Adjustment of shear strain between [100] and [010] to reach a set band gap for Sc2InN3 (Immm)

The question was at which shear strain between [100] and [010] the band gap of Sc2InN3 (Immm) would be 1.058 eV, with a tolerance of 0.005 eV. It was answered by runs with PBEsol in VASP 6.6.1. The runs were restricted to the following settings: 0, +2.25, +4.5 and +6.75 %.

The search began at 0 %, where the calculation gave 1.068 eV. The value from the first run was too high, and that run had already used a setting at the limit of the range. This left settings on one side only. The run with +2.25 % gave 1.044 eV. The search ended without a matching setting. Between 0 % and +2.25 %, which were adjacent, the results bracketed 1.058 eV without either lying within the tolerance. The nearest value, 1.068 eV, belonged to 0 %. A straight line through both results crossed 1.058 eV near +0.9 %.